Search over biaxial strain in the (0001) plane for Si2Ge2SnC (P3m1). Goal: mean nearest-neighbour distance 2.201 Å ± 0.002 Å. Each run uses r2SCAN+SOC in the unnamed code. The available settings are limited to -2, -1, 0, +1 and +2 %.

Run 1 at 0 % yields 2.191 Å. Current result: too low. Because stretching a crystal usually moves its atoms apart, the search moves to +2 %. Result: 2.213 Å. From a straight line through the two latest results, the target is expected near +0.9 %. At +1 %, the nearest setting available, the result is 2.202 Å. The target is 2.201 Å, and this result is within tolerance. The search ends after three runs.